Sought is the one among 15 crystals that contain nitrogen whose band gap equals 4.3 eV within 0.2 eV. Each candidate is calculated in turn with r2SCAN+D4 using the unnamed code.

For each candidate, the table gives the known mean atomic mass.

| candidate | structure | mean atomic mass (u) |
|---|---|---|
| P3N5 | C2/c | 20.4 |
| InN | wurtzite | 64.4 |
| AlN | rock salt | 20.5 |
| GdN | rock salt | 85.6 |
| AgNO3 | R3c | 34.0 |
| Cu3N | ReO3 type | 51.2 |
| NH4I | P4/nmm | 24.2 |
| NH4Br | P-43m | 16.3 |
| Si3N4 | P6_3/m | 20.0 |
| TaN | P-62m | 97.5 |
| LaN | rock salt | 76.5 |
| LuN | rock salt | 94.5 |
| AgNO3 | R3m | 34.0 |
| CsNO3 | Pmmn | 39.0 |
| NH4Br | P4/nmm | 16.3 |

Since earlier results for crystals that contain nitrogen show a smaller band gap mostly where the mean atomic mass is higher, the candidates are chosen with this in mind.

A first calculation, for AgNO3 (R3c), yields a band gap of 2.2 eV. Since the result is too low, the next candidate has a lower mean atomic mass. NH4Br (P-43m), with 16.3 u, gives 4.8 eV. From a linear estimate through the last two results, the target lies near a mean atomic mass of 19.7 u. The closest remaining candidate is Si3N4, at 20.0 u, which gives 5.0 eV. Contrary to the rule of thumb, the result for Si3N4 is further from the target. The mean atomic mass alone does not settle the matter, and the search proceeds. The next candidate, NH4I, has a higher mean atomic mass (24.2 u), as the last result was too high. It gives 4.2 eV. Since the result falls within the tolerance of the target, this crystal is the answer and the search ends.